Using PW91 in SIESTA, candidates among 14 crystals of space group R3m that contain oxygen are calculated one by one until one has a density within 0.2 g/cm³ of 10.2 g/cm³.

Known in advance is the mean atomic mass of every candidate:

| candidate | mean atomic mass (u) |
|---|---|
| AlCuO2 | 30.63 |
| ZnInTlO4 | 64.08 |
| ZnGaTlO4 | 57.64 |
| ScZnAlO4 | 28.76 |
| LiNbO3 | 29.57 |
| ScAgPt3O8 | 66.62 |
| ScZnTlO4 | 54.10 |
| InAgPt3O8 | 71.99 |
| BaTiO3 | 46.64 |
| KNbO3 | 36.00 |
| Mg2Zn2CdO5 | 37.18 |
| NaNbO3 | 32.78 |
| CoPtSeO | 87.25 |
| ZrSnPb2O6 | 72.03 |

Since earlier results for crystals of space group R3m that contain oxygen mostly pair a higher mean atomic mass with a higher density, this trend directs the search.

1. Candidate one, ScAgPt3O8, has a density of 8.6 g/cm³.
2. Below the target: a higher mean atomic mass is needed, and ZrSnPb2O6, at 72.03 u, gives 8.1 g/cm³.
3. The result for ZrSnPb2O6 moved away from the target, against the rule of thumb, so mean atomic mass is not all that counts. The search continues. Since the value is too low, the search moves to a higher mean atomic mass. The choice is CoPtSeO (87.25 u), which gives 10.1 g/cm³.

This is the crystal that was looked for, so the search ends here.